Here the question is which of 13 crystals of space group P4/mmm reaches a transverse speed of sound of 3.000 km/s, within 0.070 km/s. The candidates are calculated with PET-OMat-S in UPET, one at a time. Each candidate's mean nearest-neighbour distance has been calculated before, and the values are summarised below.

```
candidate  mean nearest-neighbour distance (Å)
Sn3PbSe3S                                 3.02
NiPd2Sn                                   2.79
PdPt                                      2.79
TiNbAl6                                   2.72
VNi2RuSi8                                 2.38
ZnHgSeS                                   2.74
TaCo2Ru                                   2.64
Pb2SeS                                    3.06
Ti2InW                                    2.79
MnFe2Co                                   2.45
Fe6CoNi                                   2.46
ZrGeN2                                    2.30
TiCu2W                                    2.69
```

In earlier results for crystals of space group P4/mmm, the mean nearest-neighbour distance and the transverse speed of sound have mostly moved in opposite directions, so that a larger mean nearest-neighbour distance usually means a lower transverse speed of sound. We follow this pattern when choosing the next candidate.

The search starts with ZrGeN2, which gives 3.500 km/s. Too high. Fe6CoNi, with a larger mean nearest-neighbour distance of 2.46 Å, comes next. It yields 3.068 km/s. With this result the search ends: this crystal is the one that was looked for.